Which pressure gives Mo4SeS7 (P3m1) the wanted volume per atom

I search for the pressure at which the volume per atom of Mo4SeS7 (P3m1) comes to 17.241 Å³, accepting a deviation of 0.050 Å³. Each run is a PBE+D3(BJ) calculation in VASP. Runs are only possible at 0, 1, 2, 3 and 4 GPa.

At 0 GPa I obtain 17.552 Å³. With the value too high, I use the fact that pressure lowers the volume per atom and pick 2 GPa next. This gives 16.969 Å³. A straight line through the last two runs reaches the target at about 1.1 GPa. The nearest available setting is 1 GPa, which gives 17.234 Å³. With this I have met the target of 17.241 Å³ after three runs.